Which of 12 films that contain magnesium has an electron affinity of 0.763 eV, within 0.100 eV? You calculate the electron affinity for one candidate at a time with PBE in GPAW. The structures come from an earlier relaxation with PBEsol, not with the method used here. The following table shows, for each candidate, the band gap that earlier calculations report.

| candidate | crystal structure | film | band gap (eV) |
|---|---|---|---|
| Mg5Si5Sb2As8(11-20) | – | 10 Å, Sb at the surface | 0.32 |
| MgO(110) | rock salt | 22.3 Å | 2.21 |
| Mg2ZnO3(10-10) | P-3m1 | 5.2 Å | 1.30 |
| Mg2Zn5Cd3O10(11-20) | – | 8 Å, Mg at the surface | 1.19 |
| MgZn2Te3(11-20) | P3m1 | 8.7 Å | 2.09 |
| K2MgH2F2(001) | I4/mmm | 13.3 Å | 3.50 |
| Mg5Si5Bi2As8(11-20) | – | 10 Å, Bi at the surface | 0.26 |
| Mg3TeSeS(11-20) | P3m1 | 10.6 Å | 2.21 |
| MgGeO3(001) | C2/c | 10.2 Å | 2.67 |
| CaMgC2N4(010) | C2/m | 5.2 Å | 2.70 |
| MgCdSeS(11-20) | P3m1 | 8.3 Å | 2.38 |
| Mg2SnO4(100) | Pbam | 7.8 Å | 1.80 |

Among films that contain magnesium, those with a larger band gap mostly have a smaller electron affinity in earlier results, and this guides our choice. You start with MgO(110), which gives 2.421 eV. That is too high, so the next candidate has a larger band gap: K2MgH2F2(001), with 3.50 eV. It gives 0.772 eV. The value is close enough to 0.763 eV, so this crystal is the answer.